At which biaxial strain in the (001) plane does the volume per atom of ZnO (zinc blende) reach 11.79 Å³, within 0.01 Å³? To answer this, we ran r2SCAN calculations in VASP 6.6.1. Runs exist for -2, -1, 0, +1 and +2 % and for no other settings.

We start at 0 %, which gives 11.87 Å³. So far the result is too high. We know that stretching a crystal usually gives it more volume, so the search moves to -1 %. That run gives 11.81 Å³. Since the last step helped but not enough, we push on to -2 %, which gives 11.75 Å³. No setting hits the target of 11.79 Å³. The results for -2 % and -1 %, which are neighbours, lie on either side of it, but neither is within the tolerance. The closer of the two is -1 %, with 11.81 Å³. A straight line between the two results reaches the target at about -1.3 %.